# Finding the share of Na replaced by Ag that gives Na3P (ReO3 type) a chosen volume per atom

The question is at which share of Na replaced by Ag the volume per atom of Na3P (ReO3 type) reaches 29.6 Å³, within 0.7 Å³. Calculations with r2SCAN in VASP answer it. The calculations cover only the settings 0, 22.2, 55.6, 77.8 and 100 %.

At 22.2 %, the first run gives 36.5 Å³. The result is too high, but one run cannot show which way to move. A second run at 55.6 % gives 32.2 Å³. A linear estimate from the last two runs puts the target near 76 %. The closest available setting is 77.8 %, which gives 29.4 Å³. With this, the target is reached. Three runs were needed in total.